## Reaching a wanted Debye temperature in SiGe (zinc blende) by adjusting the share of Si replaced by Sn

Using PET-OMat-S in UPET, we search for the share of Si replaced by Sn at which the Debye temperature of SiGe (zinc blende) equals 364.57 K to within 10.00 K. We should keep in mind that runs are possible only at 0, 25, 50, 75 and 100 %.

Starting at 100 %, we obtain 239.75 K. The first run was made at one end of the range of settings, and its value came out too low. Only settings on one side of it are left to try, so we turn next to 50 %, which gives 304.61 K.

The straight line through the two most recent runs crosses the target at about 4 %. Taking the closest available setting, 0 %, we find 438.86 K. If we draw a straight line through the last two results, it meets the target at roughly 28 %. We therefore run at 25 %, the closest setting available, and obtain 364.60 K. That falls within the tolerance, so no further runs are needed, and the search is complete after four runs.